### Finding the strain along [010] under uniaxial stress at which Ta3WMo2 (Amm2) reaches a set density

For Ta3WMo2 (Amm2), the strain along [010] under uniaxial stress is sought that brings the density to 15.27 g/cm³, within 0.01 g/cm³, using r2SCAN calculations in the unnamed plane-wave code. The accessible settings are limited to -2.25, -1.5, -0.75 and 0 %.

Starting at 0 %, the value is 15.19 g/cm³.

The current value is too low, and stretching a crystal usually lowers its density. This points to -0.75 % as the next setting. It gives 15.23 g/cm³.

A straight line through the last two runs reaches the target at about -1.50 %. The nearest available setting, -1.5 %, gives 15.27 g/cm³.

That result meets the target of 15.27 g/cm³ within the tolerance. The search stops after three runs.